**Finding the pressure that gives In3Cu3Ag4 (Amm2) the density we want**

We want to find the pressure at which In3Cu3Ag4 (Amm2) has a density of 9.22 g/cm³, give or take 0.10 g/cm³. To get there, we run PET-OMat-S in UPET 0.3.1. The runs are limited to 0, 5, 10 and 20 GPa, with nothing in between.

The first run, at 0 GPa, gives 8.91 g/cm³. The value so far is too low, and we know that pressure raises the density. That points us to 10 GPa, which gives 9.91 g/cm³. If you draw a straight line through the last two points, it reaches the target near 3.1 GPa. So we go to 5 GPa, the closest available, and get 9.47 g/cm³. The target of 9.22 g/cm³ lies between the results for 0 GPa and 5 GPa, which are neighbouring settings, but neither one is within the tolerance. The closer of the two is 5 GPa, at 9.47 g/cm³. A straight line between the two results would hit the target at about 2.8 GPa.